This section searches 11 crystals of space group P-3m1 that contain tellurium for one with a volume per atom of 29.17 Å³. A deviation of 0.80 Å³ is allowed. Each candidate is calculated separately with PBE in the unnamed plane-wave code.

The table below shows the known mean atomic mass of each candidate.

```json
[
  {"candidate": "Al5TeO4", "mean atomic mass (u)": 32.65},
  {"candidate": "Mg3Te2", "mean atomic mass (u)": 65.62},
  {"candidate": "Ti2TeO", "mean atomic mass (u)": 59.83},
  {"candidate": "Na3Te2", "mean atomic mass (u)": 64.83},
  {"candidate": "Mg5NiTe6", "mean atomic mass (u)": 78.82},
  {"candidate": "NbMo3Te8", "mean atomic mass (u)": 116.80},
  {"candidate": "SiBi2Te5", "mean atomic mass (u)": 135.51},
  {"candidate": "Pb3TeSe2", "mean atomic mass (u)": 151.19},
  {"candidate": "Sn2Sb3Te", "mean atomic mass (u)": 121.72},
  {"candidate": "Bi2Te5", "mean atomic mass (u)": 150.85},
  {"candidate": "Ga2SnTe2", "mean atomic mass (u)": 102.67}
]
```

We use a trend to guide the search. For crystals of space group P-3m1 that contain tellurium, earlier results link a higher mean atomic mass to a larger volume per atom in most cases. The first crystal to be calculated is Al5TeO4. It gives 13.87 Å³. The value lies below the target. A crystal with a higher mean atomic mass is therefore next. This is NbMo3Te8, at 116.80 u. The result is 28.08 Å³. A straight line through the last two results puts the target at a mean atomic mass of about 123.25 u. Of the remaining candidates, Sn2Sb3Te comes nearest, with 121.72 u. It gives 36.51 Å³. After three runs, no matching crystal was found. The search rule and the earlier results set the expected mean atomic mass between 116.80 u and 121.72 u. However, no untried candidate has a mean atomic mass in this interval. The nearest result belongs to NbMo3Te8, with a value of 28.08 Å³.